**Search among crystals with the half-Heusler structure for a given minimum optical phonon frequency**

Among 12 crystals with the half-Heusler structure, a crystal with a minimum optical phonon frequency of 249.9 cm⁻¹ is sought, within a tolerance of 5.0 cm⁻¹. Each candidate is calculated in turn, with PET-OMat-S in UPET.

Earlier calculations provide the mean nearest-neighbour distance for every candidate, as given in the following table.

| candidate | mean nearest-neighbour distance (Å) |
|---|---|
| HfAlAu | 2.720 |
| HfNiSi | 2.498 |
| HfNiGe | 2.532 |
| VIrSi | 2.490 |
| TiCoP | 2.358 |
| HfPtGe | 2.673 |
| VPtSi | 2.522 |
| LuPtSb | 2.828 |
| CoCuPt | 2.443 |
| ZnHgAs | 2.832 |
| HfPdGe | 2.658 |
| HfAlPd | 2.684 |

For crystals with the half-Heusler structure, previous results indicate that the minimum optical phonon frequency is mostly lower when the mean nearest-neighbour distance is larger. This is used to order the candidates. The search began with HfAlAu. Its minimum optical phonon frequency came out as 153.3 cm⁻¹. Too low. Following the rule of thumb, HfNiSi was chosen next for its smaller mean nearest-neighbour distance of 2.498 Å, and it gave 241.6 cm⁻¹. The straight line through the two latest results met the target at a mean nearest-neighbour distance of about 2.477 Å, and VIrSi, at 2.490 Å, was the nearest candidate left. It gave 246.7 cm⁻¹. This identifies the crystal in question, and no further candidates were examined.